# How we picked a crystal by its longitudinal speed of sound from crystals that contain gadolinium

The search ran over 13 crystals that contain gadolinium, looking for a longitudinal speed of sound of 4.20 km/s within 0.10 km/s. Candidates were calculated one after another with SevenNet-l3i5 in SevenNet. We already had the mean atomic mass for each candidate, as the table below shows.

| candidate | structure | mean atomic mass (u) |
|---|---|---|
| Gd4LuSc3O12 | P-1 | 56.54 |
| GdP | rock salt | 94.11 |
| KGdRu2O6 | P4/mmm | 49.45 |
| GdNbS4 | C2/c | 63.07 |
| GdSb | rock salt | 139.50 |
| GdAlGa2O6 | Cm | 41.97 |
| GdAgPb | P6_3/mmc | 157.44 |
| Gd2TiAlO6 | P4/mmm | 48.53 |
| GdAs | rock salt | 116.09 |
| Gd2LuScO6 | P2_1/c | 63.04 |
| Gd2O3 | P-4m2 | 72.50 |
| LaGd2YO6 | P3m1 | 63.83 |
| Gd2PSe | R-3m | 106.11 |

For crystals that contain gadolinium, earlier results suggested that when the mean atomic mass was higher, the longitudinal speed of sound was mostly lower. That steered the choice.

Our first calculation was for Gd2LuScO6 and gave a longitudinal speed of sound of 5.58 km/s.

That was too high, so the next crystal had a higher mean atomic mass. It was Gd2PSe, with 106.11 u, and it gave 4.15 km/s.

So this crystal was the one, and the search ended.